Crystals that contain scandium with a given effective hole mass

Target: an effective hole mass of 0.592 mₑ (within 0.090 mₑ) among 12 crystals that contain scandium. Candidates are calculated one at a time with mBJ using VASP. All crystal structures are those relaxed with PBEsol before the present runs.

Known band gap of the candidates, from earlier calculations:

| candidate | structure | band gap (eV) |
|---|---|---|
| ScInO3 | R32 | 4.827 |
| LuScO3 | P-3m1 | 4.936 |
| Sc5AlGaN7 | Cm | 1.400 |
| ScAl2GaO6 | I-42m | 3.782 |
| ScAlN2 | P4/mmm | 1.666 |
| LuScO3 | R3m | 4.565 |
| YSc2AlN4 | P2/m | 1.227 |
| YScAl2N4 | Cmmm | 1.733 |
| ScInO3 | Cm | 4.554 |
| YSc3InN5 | Cm | 1.666 |
| ScAl5N6 | C2/m | 3.655 |
| ScGa2InO6 | R3 | 4.830 |

Earlier results for crystals that contain scandium show that those with a larger band gap mostly have a larger effective hole mass. This trend guides the choice of candidates, and it applies only to crystals that contain scandium. LuScO3 (R3m) comes first and gives 1.125 mₑ. The next candidate, ScAl5N6, has a smaller band gap of 3.655 eV and gives 0.615 mₑ. This crystal is the one that was looked for. No further candidates are checked.